This workflow searches 11 crystals of space group Cm that contain sulfur for one whose band gap equals 1.592 eV to within 0.070 eV, calculating candidates one after another with PBEsol in SIESTA 5.4.2. Each candidate's formation energy has been calculated before, and the table below summarizes these results.

```
candidate      formation energy (eV/atom)
ZrSeS                               -1.58
Cd12Te2Se9S                         -0.53
SnSeS                               -0.46
Cu2HgPbSeS3                         -0.23
Sn4Se3S5                            -0.45
Mg5HgTe5S                           -0.78
GeSnS2                              -0.50
Li4Sn2SO5                           -1.72
Mg3Zn2CdSe3S3                       -0.97
Zn2Cd2HgSe3S2                       -0.54
Cd4Te2SeS                           -0.43
```

For crystals of space group Cm that contain sulfur, a higher formation energy has mostly been found together with a smaller band gap in earlier results. The search uses this to decide which candidate to calculate next.

The first calculation, for Cd12Te2Se9S, yields 0.638 eV. With the last result too low, Mg3Zn2CdSe3S3 is chosen next for its lower formation energy of -0.97 eV/atom. Its calculation gives 1.734 eV. Drawing a straight line through the two most recent results places the target near a formation energy of -0.91 eV/atom. The nearest remaining crystal is Mg5HgTe5S, at -0.78 eV/atom, which yields 1.608 eV. Since the result lies within the tolerance around the target of 1.592 eV, this crystal is the one sought, and the search is complete.